One by one, 12 crystals that contain zirconium are calculated with PBE in GPAW 26.7.0, with the goal of finding a band gap of 3.191 eV within 0.100 eV. As a starting point, the following table gives the volume per atom of each candidate, taken from earlier calculations.

| candidate | structure | volume per atom (Å³) |
|---|---|---|
| ZrHfN2F2 | P-4m2 | 11.6 |
| ZrRu2N3 | P-3m1 | 11.1 |
| Zr2TeN | Pmm2 | 18.3 |
| Zr3TiO8 | I-42m | 11.2 |
| ZrPd3Si2Ge2 | Pm | 16.7 |
| ZrSiGe | Fdd2 | 17.4 |
| ZrTeO | half-Heusler | 21.6 |
| ZrHfSi2O8 | Cmmm | 10.5 |
| BaSrZr2O6 | Fm-3m | 14.8 |
| ZrHfSe4 | P4/mmm | 23.7 |
| CaZrO3 | cubic perovskite | 14.1 |
| Zr3Hf3Si2O16 | C2 | 10.9 |

Earlier results for crystals that contain zirconium show that those with a larger volume per atom mostly have a smaller band gap. This trend guides the choice among the candidates.

A first calculation on ZrPd3Si2Ge2 yields 0.000 eV.

Being below the target, this result leads us to Zr3Hf3Si2O16, which has a smaller volume per atom of 10.9 Å³. The calculation returns 4.137 eV.

From a linear estimate based on the last two results, the target should lie at a volume per atom near 12.2 Å³. The nearest remaining candidate, ZrHfN2F2 at 11.6 Å³, gives 3.360 eV.

Since the value is too high, we move to a crystal with a larger volume per atom, namely CaZrO3 at 14.1 Å³. Its result is 3.318 eV.

As the value is too high, the next candidate should have a larger volume per atom. For BaSrZr2O6, with 14.8 Å³, the calculation gives 3.220 eV.

That crystal meets the target within the tolerance, so the search concludes here, having taken five runs.